The aim was to identify, among 12 crystals of space group P-6m2, a crystal whose maximum zone-centre phonon frequency without LO shift is 228.7 cm⁻¹ to within 20.0 cm⁻¹, with each candidate calculated in turn by PBEsol in VASP 6.6.1. For each candidate, the table below gives the mean nearest-neighbour distance obtained in earlier calculations.

| candidate | mean nearest-neighbour distance (Å) |
|---|---|
| RhRu3 | 2.6222 |
| WMo2C3 | 2.1846 |
| Zn3Pt | 2.6457 |
| NiIrRu2 | 2.5700 |
| TiV2CN2 | 2.0816 |
| Al2NiCu | 2.4781 |
| Nb2Mo3N5 | 2.1782 |
| TaVCO | 2.0451 |
| Cu3Pb | 2.5125 |
| W2MoN3 | 2.1609 |
| Ba3Te2Se | 3.4066 |
| Na3BrCl2 | 2.8434 |

Among crystals of space group P-6m2, a larger mean nearest-neighbour distance has mostly gone with a lower maximum zone-centre phonon frequency without LO shift in earlier results, and the choice of candidates is guided by this.

Calculated first, NiIrRu2 has a maximum zone-centre phonon frequency without LO shift of 263.9 cm⁻¹.

Being too high, this led us to a candidate with a larger mean nearest-neighbour distance, namely RhRu3 (2.6222 Å), for which the calculation gives 272.6 cm⁻¹.

This result for RhRu3 goes against the rule of thumb, moving away from the target, and so the mean nearest-neighbour distance cannot be all that matters. As the result is too high, Zn3Pt was taken next because of its larger mean nearest-neighbour distance, 2.6457 Å, and it gives 222.4 cm⁻¹.

The target of 228.7 cm⁻¹ is met by Zn3Pt, with 222.4 cm⁻¹, after three runs.